The aim is to find which of 15 crystals that contain tungsten has a formation energy of -1.05 eV/atom, within 0.10 eV/atom. The formation energy is calculated for one candidate at a time with LDA in VASP.

The table below lists the mean nearest-neighbour distance of every candidate, taken from earlier calculations.

| candidate | structure | mean nearest-neighbour distance (Å) |
|---|---|---|
| W3Mo | Fm-3m | 2.715 |
| TaNbW2Mo2 | Aem2 | 2.700 |
| CoW3 | Fm-3m | 2.646 |
| Ta2WCN2 | Amm2 | 2.047 |
| Zr2W | Cmmm | 2.789 |
| Nb2W3C2N3 | Pm | 2.176 |
| TiFe8WMo2 | P3m1 | 2.389 |
| CuW | Cmme | 2.501 |
| NbW3O8 | C222 | 1.969 |
| NbWO4 | I-4m2 | 1.978 |
| ReWMo2O12 | Imm2 | 1.821 |
| WSeS | R3m | 2.434 |
| Nb4WCN4 | P3m1 | 2.187 |
| WO3 | P-42_1m | 1.807 |
| Ta3WC4 | C2/m | 2.173 |

Among crystals that contain tungsten, a larger mean nearest-neighbour distance has mostly come with a higher formation energy in earlier results. The search used this to decide which candidate to try.

We start with TaNbW2Mo2, which gives a formation energy of -0.08 eV/atom. This is too high, so a crystal with a smaller mean nearest-neighbour distance is next: TiFe8WMo2, whose mean nearest-neighbour distance is 2.389 Å. It gives -0.23 eV/atom. The result is above the target, so we choose a crystal with a smaller mean nearest-neighbour distance, namely Ta3WC4 (2.173 Å). It gives -0.46 eV/atom. The value lies above the target. The next candidate, NbWO4, has a smaller mean nearest-neighbour distance of 1.978 Å and gives -2.60 eV/atom. This is too low, so a crystal with a larger mean nearest-neighbour distance is next: Ta2WCN2, whose mean nearest-neighbour distance is 2.047 Å. It gives -0.99 eV/atom. The search stopped here, since this crystal gives the required value within the tolerance.